# The mean nearest-neighbour distance of Ge2SnSe3 (Cm) as a function of shear strain between [001] and [010]

Using PET-OMAD-S in UPET, we search for the shear strain between [001] and [010] that gives Ge2SnSe3 (Cm) a mean nearest-neighbour distance of 2.669 Å, within 0.001 Å. Calculations were possible only at 0, +1.5, +3 and +4.5 %.

At 0 %, the first calculation gives 2.675 Å.

Because the starting setting was already at the edge of the range, a result that is too high leaves the search with only one direction to move in. Trying +3 % next gives 2.663 Å.

From the last two runs, a linear estimate gives about +1.5 %. We take the nearest available setting, +1.5 %, and obtain 2.669 Å.

The result is within the tolerance, so the search is complete after three runs in total.